At which strain along [001] under uniaxial stress does the volume per atom of Ge2Sn2Te3Se (Cm) reach 29.97 Å³, within 0.02 Å³? Calculations with PET-OMat-S in UPET answer this. Calculations can be done for -1.5, -0.75, 0, +0.75 and +1.5 % and for no other setting.

First run: at 0 %, the value is 29.76 Å³.

The value so far is too low. We know that stretching a crystal usually gives it more volume. This points to +0.75 % as the next setting. It gives 29.86 Å³.

A straight line through the last two runs reaches the target at about +1.58 %. The nearest available setting is +1.5 %. It gives 29.97 Å³.

This is close enough to the target of 29.97 Å³. The search is complete.